Out of 10 crystals that contain tellurium, we want the one with an effective hole mass of 0.19 mₑ, within 0.01 mₑ. Calculations use PBEsol in VASP and treat one candidate at a time.

Earlier calculations give the band gap of each candidate, as listed in the table below.

\begin{tabular}{lr}
\hline
candidate & band gap (eV) \\
\hline
Cd2Pb3Te2S3 (R3m) & 0.47 \\
Zn7CdTe4Se2S2 (Pm) & 0.37 \\
Zn5Te4S (R3m) & 0.49 \\
KLiCdTe2 (I-4m2) & 1.34 \\
Li2Ga2TeS3 (C2) & 2.49 \\
LiBiTeSe (Pmn2\_1) & 0.75 \\
Be6Te5S (Cm) & 1.70 \\
Zn4TeSe2S (I-42m) & 1.29 \\
ZnCd3Te2Se2 (Amm2) & 0.39 \\
Na2Zn3Te4 (P-43m) & 0.92 \\
\hline
\end{tabular}

Earlier results for crystals that contain tellurium show that those with a larger band gap mostly have a larger effective hole mass. We use this to decide which candidate to try next.

1. Starting with Be6Te5S, we find an effective hole mass of 0.31 mₑ.
2. That is too high, so the next candidate has a smaller band gap: Zn4TeSe2S, with 1.29 eV. It gives 0.26 mₑ.
3. A linear estimate from the last two points suggests a band gap near 0.72 eV. The closest remaining candidate is LiBiTeSe, at 0.75 eV, which gives 0.58 mₑ.
4. Against the expected trend, LiBiTeSe takes us further from the target. The band gap alone does not decide the outcome, and we go on. With the value too high, Zn7CdTe4Se2S2 follows, having a smaller band gap of 0.37 eV. It gives 0.19 mₑ.

The search ends here, since this is the crystal we wanted.